We look for a shear modulus of 76 GPa, within 5 GPa, among 13 crystals of space group Cm. Each candidate is calculated in turn with PET-OMAD-S+D3(BJ) in UPET. From previous calculations, the formation energies of the candidates are:

```
candidate	formation energy (eV/atom)
AlGa3InN5	-0.4268
MoTeSe	-0.4570
Ga4In2AsP5	-0.2529
Mo5Te3Se7	-0.5479
AlGa7As5P3	-0.3138
Mo4TeSe4S3	-0.7783
ScAl4GaIn2N8	-1.0220
GaIn4Sb2As3	-0.0732
W5Se4S6	-0.8384
Al3GaB2N6	-1.1489
BiSb3Se2S4	-0.3671
YSc5GaN7	-1.8703
MgZnCd2S4	-0.9073
```

To choose among the candidates, we use what earlier results show for crystals of space group Cm: a higher formation energy mostly comes with a lower shear modulus.

1. First calculated: W5Se4S6, giving 50 GPa.
2. Since the value lies below the target, we take Al3GaB2N6, whose formation energy is lower at -1.1489 eV/atom. Its result is 141 GPa.
3. Through the last two results a straight line suggests a formation energy near -0.9271 eV/atom. MgZnCd2S4, at -0.9073 eV/atom, is the nearest of the remaining candidates and gives 19 GPa.
4. A straight line through the last two results puts the target at a formation energy of about -1.0202 eV/atom. Of the crystals left, ScAl4GaIn2N8 comes nearest, at -1.0220 eV/atom, and gives 75 GPa.

That matches the target 76 GPa within the tolerance, and the search ends after four runs.